### Finding the strain along [110] under uniaxial stress at which AlSb (zinc blende) reaches a target volume per atom

At which strain along [110] under uniaxial stress does the volume per atom of AlSb (zinc blende) reach 29.100 Å³, within 0.020 Å³? We answer this with r2SCAN calculations in the unnamed code. Only a fixed set of settings can be used. These are -2.4, -1.6, -0.8 and 0 %.

Our first calculation is at 0 %. It yields 29.466 Å³. So far the result is too high. Because stretching a crystal usually gives it more volume, the next setting is -0.8 %. It gives 29.343 Å³.

A linear estimate puts the target at about -2.38 %. We choose the nearest setting, -2.4 %. The run gives 29.092 Å³. This meets the target. The search is over after three runs.